The minimum direct gap of sheets that contain tin and the closest match to a target

Among 14 sheets that contain tin, which one reaches a minimum direct gap of 1.39 eV within 0.09 eV? PBEsol calculations in VASP test one candidate at a time.

From earlier calculations, the candidates have the following values of mean nearest-neighbour distance:

| candidate | mean nearest-neighbour distance (Å) |
|---|---|
| ZnSnCl6 | 2.4506 |
| ZrTiSn2Se8 | 2.5983 |
| SnBiSbS4 | 2.7562 |
| TiSnO3 | 1.9886 |
| SiSnCS | 2.0068 |
| HfSnO3 | 2.0897 |
| Zr2SnS6 | 2.5613 |
| MgGeSn2O4 | 2.0582 |
| CdSnAs2S6 | 2.3007 |
| CdSnP2S6 | 2.1851 |
| Pt2SnTeSe3S2 | 2.4776 |
| Cd2Sn2P2IBr | 2.7245 |
| CdSnSb2S6 | 2.4525 |
| CdSnBi2S6 | 2.5534 |

Among sheets that contain tin, a larger mean nearest-neighbour distance has mostly gone with a smaller minimum direct gap in earlier results, and the search uses this as a guide. The calculation for TiSnO3 comes first and yields 2.45 eV. Too high, so the search moves to a larger mean nearest-neighbour distance. The choice is CdSnAs2S6, with 2.3007 Å, which gives 1.47 eV. This is the crystal that was looked for, and the search stops here.